We want a formation energy of −0.5579 eV/atom for Cs5Sr2Sb3 (I4/mmm), within 0.0040 eV/atom. The setting to change is the share of Sb replaced by Bi. All runs are PET-OMat-S+D3(BJ) calculations in UPET 0.3.1. We can only run the calculation at 0, 33.3, 66.7 and 100 %. No other settings are available.

Our first calculation is at 100 %. It yields −0.5169 eV/atom. The first run used the setting at one end of the range, and its result was too high. Only settings on one side remain. The next run uses 33.3 % and gives −0.5597 eV/atom. This meets the target. The search is over after two runs.